## Maximum zone-centre phonon frequency without LO shift of GaCuSe2 (I-42d) as a function of biaxial strain in the (001) plane

For GaCuSe2 (I-42d), the biaxial strain in the (001) plane is varied until the maximum zone-centre phonon frequency without LO shift reaches 245.14 cm⁻¹, within 0.70 cm⁻¹. Each value comes from PBEsol in VASP 6.6.1. The calculations can be run at -1.6, -0.8, 0, +0.8 and +1.6 % and at no other settings.

The search begins at 0 %, with a result of 243.27 cm⁻¹. The result lies below the target. To find the direction, a second run at −0.8 % follows, giving 246.81 cm⁻¹. The closest result is 246.81 cm⁻¹ for −0.8 %, which is still outside the tolerance. Its neighbour setting gives a result on the other side of 245.14 cm⁻¹, so the target lies between −0.8 % and 0 %. A straight line through both results crosses the target at about −0.42 %.